### Which biaxial strain in the (0001) plane gives WMo3S8 (P-6m2) the wanted minimum direct gap

To find the biaxial strain in the (0001) plane that gives WMo3S8 (P-6m2) a minimum direct gap of 1.488 eV within 0.010 eV, I ran optB88-vdW calculations in VASP. The crystal structures had been relaxed with rVV10 before these calculations. Settings other than -2.4, -1.6, -0.8 and 0 % cannot be run.

The first run, at 0 %, gives 1.406 eV. With the first run at the limit of the range giving a value that was too low, every remaining setting lies on one side of it. Next in line was −1.6 %, which gave 1.586 eV. Drawing a straight line through the last two results puts the target near −0.73 %. I ran the nearest setting, −0.8 %, and got 1.494 eV. That is within the tolerance of the target, so the search ends here.